At which strain along [001] under uniaxial stress does the uniaxial stress of Fe3CoB4 (Pm) come to 3.8 GPa, within 0.5 GPa? We answer this with calculations using PET-OMat-S in UPET 0.3.1. Runs are possible only at -2, -1, +1 and +2 %, and the search therefore stays within this set.

We start at +1 % and obtain 2.5 GPa. The current value is too low. Since more stretching needs more tensile stress, the search moves to +2 %, which gives 4.9 GPa. Between the adjacent settings +1 % and +2 % the result passes the target of 3.8 GPa, but neither value is close enough. The best available is +2 %, which gives 4.9 GPa. A linear estimate puts the target at about +1.5 %.